Calculations with LDA in GPAW are used to find the pressure at which the lattice parameter a of CdS (zinc blende) matches 5.6911 Å, with a tolerance of 0.0090 Å. Runs were possible at 0, 2, 4, 6 and 8 GPa only, and the discussion below is confined to these settings.

Beginning at 0 GPa, the first run returns 5.7481 Å.

At 4 GPa, the calculation gives 5.6504 Å. This setting was selected because the preceding value was too high and because pressure usually shortens the lattice parameters.

A linear estimate based on the last two runs places the target near 2.3 GPa. The closest setting that can be used is 2 GPa, and there the result is 5.6965 Å.

At 2 GPa, the calculation gives 5.6965 Å, which satisfies the target of 5.6911 Å. In total, three runs were required.